At which strain along [110] under uniaxial stress does the uniaxial stress of BeO (P4_2/mnm) come to −6.8 GPa, within 0.7 GPa? We find out with PBEsol in the unnamed code. Only a fixed set of settings is available: -2, -1, +1 and +2 %.

We start at +1 %. The result is 3.3 GPa.

Our current result is too high. Because more stretching needs more tensile stress, we choose −2 % next. That run gives −6.8 GPa.

This is close enough. We end the search here.